Target: an electron affinity of 3.73 eV, within 0.01 eV, among 8 sheets that contain molybdenum. Candidates were calculated one by one with PBEsol in Quantum ESPRESSO 7.5. The geometries used here come from an earlier relaxation with PBE.

From earlier calculations, the candidates have the following band gaps:

| candidate | band gap (eV) |
|---|---|
| MoS2 | 1.665 |
| WMoS4 | 1.712 |
| WMoSe2S2 | 1.573 |
| MoTe2 | 1.077 |
| WMoTe2S2 | 1.271 |
| WMoSe4 | 1.471 |
| MoSe2 | 1.452 |
| Mo3Se2S4 | 1.588 |

Among earlier results for sheets that contain molybdenum, those with a larger band gap mostly have a larger electron affinity, which guides the choice here.

1. The search starts with WMoS4, giving 4.17 eV.
2. That is too high, so next is a crystal with a smaller band gap: WMoTe2S2, at 1.271 eV. It gives 3.73 eV.

This is the crystal sought, so the search ends here.